Using PBE in Quantum ESPRESSO, I looked for the share of Si replaced by Sn at which the mean nearest-neighbour distance of SiGe (zinc blende) equals 2.6102 Å to within 0.0300 Å. Only the following settings could be computed: 0, 25, 50, 75 and 100 %.

I began with 0 %, which gives 2.4252 Å.

Because I had started at an extreme setting and fallen short, there was only one direction left to go. I moved to 50 % and obtained 2.5164 Å.

Right direction, not far enough. The next run, at 75 %, gives 2.5562 Å.

That step went the right way but not far enough, so I went further, to 100 %. It gives 2.6934 Å.

In the end no setting did the job. 75 % and 100 % are neighbours in the range, and the target of 2.6102 Å lies between their results, but neither lands within the tolerance. The closer of the two is 75 %, with 2.5562 Å. A straight line between them would reach the target at about 85 %.